A worked example: screening crystals of space group Cm by effective hole mass

The task is to pick, from 11 crystals of space group Cm, a crystal whose effective hole mass is 0.38 mₑ, give or take 0.01 mₑ. Each candidate is calculated in turn with PBEsol, using GPAW. These calculations did not relax the structures themselves. The structures had already been relaxed with r2SCAN.

Earlier calculations give us the band gap of every candidate. These values are collected in the following table.

```
candidate    band gap (eV)
Zn3Cd5Se4S4          0.659
Al5As4P              1.349
Zn6Se5S              1.239
Ga5As4P              0.699
MgZnHgTe3            0.701
Al5GaAs5P            1.320
MgCu2SiSe3S          0.866
Mg5Zn3Se4S4          1.784
Mg3Be2CdTe6          1.911
Al4In2As3P3          1.204
Pb6Te3SeS2           0.637
```

Let us use what is already known about crystals of space group Cm. For these crystals, earlier results show that a larger band gap mostly comes with a larger effective hole mass, and this helps us decide which candidate to try. We start with Zn3Cd5Se4S4, whose effective hole mass comes out as 0.23 mₑ. Too low. So the next pick has a larger band gap. Zn6Se5S, with 1.239 eV, gives 0.24 mₑ. Too low, so next comes Mg3Be2CdTe6 with a larger band gap of 1.911 eV, giving 0.37 mₑ. We can stop here: this crystal meets the target of 0.38 mₑ.